The target is a strain normal to the plane of 0.7 % (within 0.1 %) for RbW2O6 (Fm-3m). Calculations with SevenNet-l3i5 in SevenNet 0.13.0 locate the required biaxial strain in the (001) plane. The accessible settings are limited to -3, -1.5, +1.5 and +3 %.

We start at -3 % and obtain 1.2 %. Physical reasoning sets the next step: a crystal that is stretched in a plane usually gets thinner across it. As the value is too high, the search continues at -1.5 % and obtains 0.6 %. Agreement with the target of 0.7 % is within the tolerance, which concludes the search after two runs. By interpolation, a value of exactly 0.7 % lies at about -1.75 %.